Among 11 crystals of space group P3m1, a crystal with an elastic constant C11 of 70.86 GPa ± 2.00 GPa is sought. Candidates are calculated one by one with PET-MAD-S 1.6+D3(BJ) in UPET.

Earlier calculations give the following values of the volume per atom for the candidates.

```
candidate,volume per atom (Å³)
Cd6SeS5,25.5
GaInS2,23.7
Mg2TeS,27.2
Ga3InS4,22.5
Ga3InSe4,25.5
Zn2BrCl3,21.9
In8Te2Se5S,30.4
GaAlAs2,22.5
Ga3InTe4,31.4
In4Te2SeS,31.4
Al8Se7S,24.5
```

The selection uses a trend seen in earlier results for crystals of space group P3m1: a larger volume per atom mostly comes with a lower elastic constant C11. First, In8Te2Se5S is calculated, giving 64.57 GPa. Too low. Moving to a smaller volume per atom, Mg2TeS (27.2 Å³) is calculated next and gives 72.03 GPa. With a deviation from 70.86 GPa inside the tolerance, this crystal is the one sought.